Goal: which of 10 crystals that contain arsenic has an effective electron mass of 0.15 mₑ, within 0.01 mₑ? Effective electron mass calculated one candidate at a time, with optB88-vdW in CP2K 2026.2. Note on geometry. Relaxed earlier with PBEsol, a different method. Below is the band gap for every candidate, taken from earlier calculations.

```
candidate          band gap (eV)
As3N5 (Imm2)                1.03
Al2GaAs3 (Imm2)             1.36
Ga5As4P (R3m)               0.53
Al5Sb3As2 (I-4m2)           0.92
AlGa4As3P2 (R3m)            0.81
Al3AsP2 (P3m1)              1.51
As2PN5 (Cm)                 1.90
Al5InAs6 (P31m)             1.58
GaAlAs2 (P-4m2)             1.04
Al7GaSb4As4 (Cm)            0.53
```

For crystals that contain arsenic, a larger band gap mostly goes with a larger effective electron mass. That is from earlier results. We use it to pick the next candidate.

1. Run 1 is Ga5As4P. Its effective electron mass comes out at 0.04 mₑ.
2. Too low a result points to a larger band gap, and As3N5, at 1.03 eV, is calculated next, yielding 0.23 mₑ.
3. Linear estimate: band gap near 0.82 eV. Nearest remaining candidate is AlGa4As3P2, at 0.81 eV. Got 0.08 mₑ.
4. From the last two results, a straight line points to a band gap of about 0.91 eV. Ran Al5Sb3As2 (0.92 eV): 0.15 mₑ.

So this crystal meets the target of 0.15 mₑ. Search finished after four runs.